The task is to find, among 8 sheets that contain selenium, a crystal whose ionisation energy is 4.545 eV, allowing a deviation of 0.040 eV. We calculate the candidates one after another with LDA in GPAW 26.7.0. Before these calculations were made, the structures were relaxed with r2SCAN+rVV10.

Earlier calculations have already given the band gap of every candidate. These values are collected in the following table.

| candidate | form | band gap (eV) |
|---|---|---|
| Sb4Te3Se3 | single layer | 0.30 |
| PtSnSe4 | 3 layers | 0.37 |
| SnSe | 2 layers | 0.84 |
| Ge2Sb2Se5 | 2 layers | 0.26 |
| Sn2TeSe | 2 layers | 0.82 |
| Ge2TeSe | 2 layers | 0.89 |
| GeSnSeS | 2 layers | 0.87 |
| Ge2Bi2Se5 | single layer | 0.60 |

Earlier results for sheets that contain selenium show that those with a larger band gap mostly have a lower ionisation energy. We use this trend to guide our choice.

A first calculation is made for GeSnSeS. The result is 5.053 eV. This is too high, so we next choose a crystal with a larger band gap: Ge2TeSe, whose band gap is 0.89 eV. It gives 4.577 eV. This is the crystal we were looking for, and the search ends here after two runs.